The aim is to find, among 13 crystals that contain zinc, one whose minimum direct gap equals 2.06 eV within 0.10 eV. Candidates are calculated one at a time with r2SCAN, using VASP 6.6.1. The calculations start from structures previously relaxed with PBEsol. The mean atomic mass, known beforehand for all candidates, is given in the table below.

<table>
<tr><th>candidate</th><th>mean atomic mass (u)</th></tr>
<tr><td>MgZnO2 (P-4m2)</td><td>30.4</td></tr>
<tr><td>Mg3ZnO4 (P4/mmm)</td><td>25.3</td></tr>
<tr><td>Zn2Ga2CdO6 (R3m)</td><td>43.5</td></tr>
<tr><td>Mg2ZnCd4Se7 (R3m)</td><td>79.7</td></tr>
<tr><td>MgZn2Te3 (I-4m2)</td><td>89.6</td></tr>
<tr><td>Zn2As2O7 (C2/m)</td><td>35.7</td></tr>
<tr><td>Zn6Te5Se (P3m1)</td><td>92.4</td></tr>
<tr><td>Lu2ZnO4 (I4/mmm)</td><td>68.5</td></tr>
<tr><td>MgZnHg3Te5 (Cm)</td><td>132.9</td></tr>
<tr><td>Mg3ZnO4 (Cm)</td><td>25.3</td></tr>
<tr><td>Zn2Cd4Se3S3 (P3m1)</td><td>76.1</td></tr>
<tr><td>ZnCdSe2 (R3m)</td><td>83.9</td></tr>
<tr><td>Na2ZnPbO4 (C222_1)</td><td>47.8</td></tr>
</table>

For crystals that contain zinc, earlier results indicate that the minimum direct gap is mostly smaller where the mean atomic mass is higher. This trend guides the search. Mg3ZnO4 (P4/mmm) is calculated first and gives a minimum direct gap of 4.34 eV. The value is too high. We therefore turn to MgZn2Te3, whose mean atomic mass is higher at 89.6 u, and obtain 2.11 eV. This crystal is therefore the one sought, found after two runs.